# Finding the share of In replaced by Al that gives GaInP2 (Cm) a target lattice parameter b

At which share of In replaced by Al does the lattice parameter b of GaInP2 (Cm) come to 3.89 Å, within 0.01 Å? To answer this, r2SCAN calculations are run in the unnamed plane-wave code at several settings. Only the settings 0, 33.3, 66.7 and 100 % can be computed.

A first run is made at 0 %. It gives 3.99 Å.

With the first run at the edge of the available settings already too high, the search can only continue in one direction. It proceeds to 66.7 %, where the result is 3.89 Å.

This value matches 3.89 Å within the tolerance, which ends the search.